The goal was to identify which of 11 crystals that contain indium has a band gap of 3.0 eV to within 0.1 eV. For this purpose, the band gap was calculated with HSEsol in VASP 6.6.1, one candidate after another. The structures entering the calculations were taken from an earlier relaxation with PBEsol. The known values of the mean atomic mass for the candidates are collected in the following table.

| candidate | mean atomic mass (u) |
|---|---|
| GaInCu2O4 (R-3m) | 47.0 |
| Sc2AlInN4 (Cm) | 36.0 |
| VInO4 (I4_1/a) | 38.3 |
| In2Ag2Te3Se (C2) | 113.4 |
| AlInO3 (R3) | 38.0 |
| AlIn3N4 (P3m1) | 53.4 |
| Ce3InO (Pm-3m) | 110.2 |
| InBiS2 (P3m1) | 97.0 |
| In3Sb2As (I-4m2) | 110.5 |
| In4BrCl3 (P4/mmm) | 80.7 |
| In4SbAs2P (R3m) | 95.2 |

The choice of candidates was guided by earlier results for crystals that contain indium, in which a higher mean atomic mass mostly goes together with a smaller band gap.

1. The first candidate, AlInO3, gives a band gap of 4.0 eV.
2. The value exceeds the target, and we therefore selected AlIn3N4, whose mean atomic mass of 53.4 u is higher. Its calculation gives 1.2 eV.
3. A straight line through the last two results puts the target at a mean atomic mass of about 43.5 u. Of those left, GaInCu2O4 comes nearest (47.0 u), and it gives 1.8 eV.
4. The value falls short of the target, and we therefore selected VInO4, whose mean atomic mass of 38.3 u is lower. Its calculation gives 3.0 eV.

The crystal thus meets the target of 3.0 eV within the tolerance and is the one the search was aimed at.